Calculations with MACE-MPA-0+D3(BJ), run in MACE, are used here to find the pressure that brings the mean nearest-neighbour distance of MgZnGeSnO6 (R3) to 1.954 Å within 0.001 Å. Here the choice is restricted: a run can be set up at 0, 2, 4 and 6 GPa, but nowhere else.

The first run, at 6 GPa, gives 1.949 Å.
The result so far is too low, and physics points the way: pressure usually brings the atoms closer together. Moving accordingly to 2 GPa gives 1.960 Å.
A linear estimate puts the target at about 4.2 GPa. With 4 GPa as the closest available setting, the calculation returns 1.954 Å.
This lands close enough to the target of 1.954 Å, and the search stops there.